### Volume per atom of GaAlAs2 (P3m1) versus biaxial strain in the (0001) plane: search for a target value

We search for the biaxial strain in the (0001) plane that brings the volume per atom of GaAlAs2 (P3m1) to 23.30 Å³, within 0.05 Å³, using GFN1-xTB calculations in tblite. The available settings are limited to -1.5, -0.75, 0, +0.75 and +1.5 %.

A first run at 0 % gives 22.82 Å³. Because stretching a crystal usually gives it more volume, a value that is too low points to the next setting, +0.75 %. It gives 23.07 Å³. A straight line through the last two runs reaches the target at about +1.44 %. The nearest available setting, +1.5 %, gives 23.33 Å³. The result is within tolerance, which ends the search after three runs.